# Biaxial strain in the (001) plane as a means to set the band gap of TaNbV2O10 (Amm2)

This search seeks the biaxial strain in the (001) plane at which the band gap of TaNbV2O10 (Amm2) equals 1.60 eV within 0.01 eV, computed with PBE in Quantum ESPRESSO. Calculations are available only at 0, +1, +2 and +3 %.

The run at 0 % returns 1.51 eV. The opening run at an extreme setting came out too low, which leaves settings on one side only. At +2 %, the value is 1.63 eV. Between 0 % and +2 % lies the target, and at +1 %, between them, the value is 1.56 eV. Between the adjacent settings +1 % and +2 %, the result crosses the target of 1.60 eV without either falling within tolerance. +2 % is closest, with 1.63 eV. Linear interpolation gives about +1.6 %.